### Screening films that contain gallium for a target ionisation energy

The goal was to identify which of 10 films that contain gallium has an ionisation energy of 5.201 eV to within 0.020 eV. For this purpose, the ionisation energy was calculated with r2SCAN in VASP 6.6.1, one candidate after another.

For each candidate, the band gap obtained in earlier calculations is given in the table below.

```
candidate,crystal structure,film,band gap (eV)
Ga3Sb2As(100),I-4m2,4.2 Å,1.002
GaInAs2(11-20),R3m,8.3 Å,1.351
AlGa3P2N2(010),Cm,7.0 Å,2.009
GaAlAs2(010),Cm,10.0 Å,1.729
Ga2AsN(100),Pmn2_1,7.1 Å,1.571
Ga5As4P(100),Imm2,4.0 Å,1.965
GaInBiAs(11-20),R3m,8.8 Å,0.810
AlGa2SbAs2(11-20),P3m1,10.3 Å,0.902
Al2GaAs3(11-20),P3m1,6.0 Å,0.621
LiGaSe2(110),I-42d,8.3 Å,2.864
```

Earlier results for films that contain gallium show that those with a larger band gap mostly also have a higher ionisation energy, and this trend guided the choice among the candidates. The search started with LiGaSe2(110), whose ionisation energy comes out as 6.313 eV. As the value lies above the target, the search continued with Ga3Sb2As(100), which has a smaller band gap of 1.002 eV and gives 5.011 eV. A straight line through the last two results puts the target at a band gap of about 1.274 eV. Of the candidates left, GaInAs2(11-20) comes nearest, with 1.351 eV. It gives 5.196 eV. With agreement within the tolerance, this crystal is the one sought, found after three runs.